Target: a mean nearest-neighbour distance of 2.020 Å ± 0.001 Å for Mg2ZnO3 (P-6m2). The setting varied is strain along [1-100] under uniaxial stress, and each run is a rigid-ion Morse calculation in LAMMPS. The available settings are limited to -1.2, 0, +1.2 and +2.4 %.

The search begins at 0 %, which yields 2.014 Å.

The value so far is too low. Since stretching a crystal usually moves its atoms apart, the next run used +2.4 %, which gave 2.020 Å. This meets the target within the tolerance, and the search finished after two runs.